Which of 12 crystals of space group Pmm2 has a band gap of 1.9 eV, within 0.1 eV? To find out, the band gap was calculated for one candidate after another with r2SCAN in VASP. Before these calculations, the structures were relaxed using a different method, PBE. The mean atomic mass was already available for all the candidates and is listed below.

| candidate | mean atomic mass (u) |
|---|---|
| MnCoPd3Pt3 | 127 |
| Ca2MgCdF8 | 31 |
| W3MoO12 | 52 |
| Ti2ZnCdSe2C2 | 57 |
| VMo3P4 | 58 |
| Sr2ZrTiO6 | 41 |
| AlGa3P4 | 45 |
| InB3Sb4 | 79 |
| AlIn3As4 | 84 |
| Co2NiIr | 92 |
| ZrTiGe2O6 | 38 |
| AlGa3Sb2As2 | 79 |

Previous results indicate that, for crystals of space group Pmm2, those with a higher mean atomic mass tend to have a smaller band gap. I used this to select the candidates.

The calculation for InB3Sb4, the first candidate, gives 0.0 eV. The value is below the target, so the next candidate has a lower mean atomic mass. This is AlGa3P4 (45 u), which gives 2.0 eV. The result is within the tolerance of the target, which means this is the crystal being looked for. The search took two runs.